The goal is a band gap of 2.05 eV for MnCO3 (R-3c), within 0.01 eV. We vary the strain along [0001] under uniaxial stress and calculate with PBEsol in VASP 6.6.1. Calculations are available only at -2, -1, 0, +1 and +2 %.

Run one uses 0 % and gives 2.08 eV. The result is too high. To find the direction, we run at -2 % and obtain 2.00 eV.

Drawing a straight line through the last two results points to about -0.8 %. At the nearest setting, -1 %, the result is 2.04 eV. The result lies within the tolerance. The search ends after three runs.

The following table gives every run in sequence.

```
strain (%),band gap (eV)
0,2.08
-2,2.00
-1,2.04
```